# Finding the biaxial strain in its plane that gives InSe (single layer) the wanted film height

Goal: find the biaxial strain in its plane at which InSe (single layer) has a film height of 5.33 Å, give or take 0.01 Å. Method: PBE in GPAW. Calculations were possible at 0, +1, +2 and +3 %, and at no other settings.

First run at 0 %: 5.37 Å. The value from the first run is too high, and that run used the end setting of the range. So the only settings worth trying are on the opposite side. With +1 % the result is 5.33 Å. Good enough. The search ends here, after two runs in total.